The task is to find which of 13 films with (110) faces has an electron affinity of 2.9 eV, within 0.1 eV. The electron affinity is calculated for one candidate at a time with PBE0@PBE in GPAW. The relaxation of the structures was carried out with PBE, before the calculations reported here.

For each candidate, the band gap is already available from earlier calculations. The values are as follows.

```
candidate        crystal structure                     film  band gap (eV)
Rb2BrCl(110)                P4/mmm                    8.7 Å            5.7
NbBO4(110)                I4_1/amd                    8.9 Å            5.4
ZnTe(110)              zinc blende                    8.7 Å            3.3
SrCa2Br2F4(110)                  –  10 Å, Br at the surface            6.2
Na2LiGaAs2(110)               Cmce                    9.2 Å            2.0
SnS(110)                      Pnma                    7.6 Å            2.3
NaCl(110)                rock salt                   10.1 Å            6.3
LaNO4(110)                I4_1/amd                    5.0 Å            5.6
C(110)                     diamond          8.8 Å, H-capped            3.5
AlB2P3(110)                 Cmc2_1                   10.3 Å            2.4
CaO(110)                 rock salt                    3.4 Å            4.4
AlN(110)               zinc blende                   10.9 Å            4.5
GaInN2(110)                  I-42d                    6.8 Å            2.3
```

Earlier results for films with (110) faces show that those with a larger band gap mostly have a smaller electron affinity. This guides which candidate to try next.

First up is AlB2P3(110), with a result of 3.5 eV. Too high, so we choose a larger band gap. The next candidate is C(110) (3.5 eV), which gives 0.5 eV. The result is below the target. We move to a crystal with a smaller band gap, ZnTe(110) at 3.3 eV, and obtain 2.9 eV. That settles it after three runs: this crystal is the one we were looking for.